### Searching crystals that contain magnesium for a given minimum direct gap

Task: among 8 crystals that contain magnesium, identify one whose minimum direct gap is 2.2 eV to within 0.1 eV. The minimum direct gap is obtained with PBE calculations in ABINIT 10.8.3, one crystal at a time. We begin with the mean nearest-neighbour distance of each candidate, known from earlier calculations.

\begin{tabular}{lr}
\hline
candidate & mean nearest-neighbour distance (Å) \\
\hline
MgHg3S4 (Amm2) & 2.535 \\
MgH2 (Pbcn) & 1.917 \\
MgCd3S4 (Amm2) & 2.518 \\
MgCdSe2 (P3m1) & 2.624 \\
MgH2 (Pnma) & 1.996 \\
MgZn3S4 (Amm2) & 2.371 \\
Mg2ZnS3 (Immm) & 2.576 \\
Mg3BiH3 (Pm-3m) & 2.670 \\
\hline
\end{tabular}

We are guided by earlier results for crystals that contain magnesium: where the mean nearest-neighbour distance is larger, the minimum direct gap is mostly smaller. Candidate 1 is Mg2ZnS3, with a minimum direct gap of 1.6 eV. Too low. We therefore take MgZn3S4, whose mean nearest-neighbour distance is smaller (2.371 Å), and obtain 2.2 eV. The result agrees with the target of 2.2 eV within the tolerance, so this is the crystal sought.